**Picking one of the crystals of three elements by its minimum direct gap**

Here we search among crystals. There are 13 crystals of three elements to choose from. We want a minimum direct gap of 2.751 eV (within 0.100 eV). Each calculation uses GPAW 26.7.0 with r2SCAN and covers one candidate. We already know the formation energy of every candidate from earlier calculations. Here they are.

```json
[
  {"candidate": "ScAgS2", "structure": "P3m1", "formation energy (eV/atom)": -1.4542},
  {"candidate": "KAgCl2", "structure": "P-3m1", "formation energy (eV/atom)": -1.3854},
  {"candidate": "Mg4Se3S", "structure": "P3m1", "formation energy (eV/atom)": -1.5186},
  {"candidate": "KClF4", "structure": "I4/mcm", "formation energy (eV/atom)": -1.5349},
  {"candidate": "SrZrO3", "structure": "cubic perovskite", "formation energy (eV/atom)": -3.5600},
  {"candidate": "Na2IBr", "structure": "P4/mmm", "formation energy (eV/atom)": -1.7358},
  {"candidate": "CsSnI3", "structure": "cubic perovskite", "formation energy (eV/atom)": -1.1959},
  {"candidate": "Na2SnAs2", "structure": "Ibam", "formation energy (eV/atom)": -0.4256},
  {"candidate": "Mg3Al2S6", "structure": "R3", "formation energy (eV/atom)": -1.4769},
  {"candidate": "In3BN4", "structure": "Pm", "formation energy (eV/atom)": -0.0352},
  {"candidate": "Al3Ga5As8", "structure": "Cm", "formation energy (eV/atom)": -0.5217},
  {"candidate": "Ge2Se3S", "structure": "C2", "formation energy (eV/atom)": -0.3407},
  {"candidate": "Ga4As3P", "structure": "P-4m2", "formation energy (eV/atom)": -0.4653}
]
```

We can use a trend seen in crystals of three elements. Those with a higher formation energy mostly have a smaller minimum direct gap.

First up: Mg3Al2S6. We get a minimum direct gap of 3.657 eV. Above the target, so the next candidate should have a higher formation energy. CsSnI3, at -1.1959 eV/atom, gives 0.490 eV. Fit a straight line to the last two points. The target falls at a formation energy of roughly -1.3965 eV/atom. We pick KAgCl2 (-1.3854 eV/atom), the nearest one left. We get 3.261 eV. The search is over, and it found no match. Keep in mind what the rule told us. The wanted formation energy lies between -1.3854 eV/atom and -1.1959 eV/atom. Every untried candidate falls outside this range. For reference, KAgCl2 gave the closest result, 3.261 eV.